# Screening crystals of space group R3m for a target longitudinal speed of sound

This section searches 15 crystals of space group R3m for one with a longitudinal speed of sound of 5.4 km/s, within 0.2 km/s, calculating one candidate at a time with LDA in CP2K.

From earlier calculations, the volume per atom of every candidate is already known, as listed below.

```
candidate  volume per atom (Å³)
Al2AsP                   21.136
GaBN2                     8.440
AlGaPN                   15.091
Hg2TeSe                  31.000
AlGaSbAs                 25.257
Ga7AsP6                  20.055
Al2PN                    14.590
InBP2                    17.554
Ge4Te3Se                 25.081
ZnCdTe2                  30.365
AsPTe2Se                 24.373
MgZnTe2                  30.054
ScSbTe2Se                27.401
SiGe9                    21.579
Si6SnC                   18.096
```

Among crystals of space group R3m, a larger volume per atom has mostly gone with a lower longitudinal speed of sound in earlier results, and the search uses this as a guide.

First comes AlGaSbAs, whose longitudinal speed of sound comes out as 4.9 km/s. For AsPTe2Se, chosen for its smaller volume per atom of 24.373 Å³ after a result that was too low, the calculation gives 3.7 km/s. Against the rule of thumb, AsPTe2Se moved the result away from the target. Clearly the volume per atom is not the only factor, and the search goes on. Since the result is too low, the next candidate has a smaller volume per atom. InBP2, with 17.554 Å³, gives 5.8 km/s. Linear estimate from the last two results: a volume per atom of about 18.853 Å³. Nearest among those left is Si6SnC with 18.096 Å³. Its result is 7.4 km/s. With Si6SnC, the result moved away from the target, so factors other than the volume per atom play a part. The search goes on. Since the result is too high, the next candidate has a larger volume per atom. SiGe9, with 21.579 Å³, gives 5.4 km/s. The target of 5.4 km/s is met within the tolerance by this crystal, and no further candidates are needed.